The task is to determine the thickness of a hydrogen-capped film with (110) faces that brings the ionisation energy of SnC (zinc blende) to 4.55 eV within 0.02 eV. All runs use PBEsol in GPAW. Runs are available only at the following settings: 3.6, 5.3, 7.1 and 8.9 Å.

At 5.3 Å, the first result is 4.68 eV. With the value too high and no direction yet known, the next setting is 8.9 Å. Result: 4.50 eV. With the target between the results at 5.3 Å and 8.9 Å, the intermediate setting 7.1 Å is run next and gives 4.56 eV. The target of 4.55 eV is met within tolerance, and the search stops here.